**Finding the share of Si replaced by C that gives Si (diamond) a chosen shear modulus**

Using Quantum ESPRESSO with PBEsol, runs at several values of the share of Si replaced by C are made until the shear modulus of Si (diamond) is within 20.0 GPa of 341.6 GPa. Runs are available only at the following settings: 0, 62.5, 87.5 and 100 %.

The first calculation is done at 100 % and comes out at 529.2 GPa. Since the first value, taken at one end of the available settings, was too high, the remaining candidates all lie on a single side. Next comes 62.5 %, and it gives 219.6 GPa. A linear estimate from the last two runs points to about 77 %. The run is made at 87.5 %, the nearest available setting, and yields 343.5 GPa. That is within the tolerance, so the search ends here.